**Finding the biaxial strain in the (0001) plane that gives CuSn (P6/mmm) a chosen volume per atom**

Using r2SCAN+rVV10 in VASP, we look for the biaxial strain in the (0001) plane that brings the volume per atom of CuSn (P6/mmm) to 18.832 Å³, within 0.010 Å³. The set of possible runs is fixed: -1.2, 0, +1.2 and +2.4 %.

The first run, at +1.2 %, gives 18.998 Å³.

So far the result is too high, and we know that stretching a crystal usually gives it more volume. That points to -1.2 % as the next setting. It gives 18.826 Å³.

This meets the target of 18.832 Å³ within the tolerance, so no further runs are needed.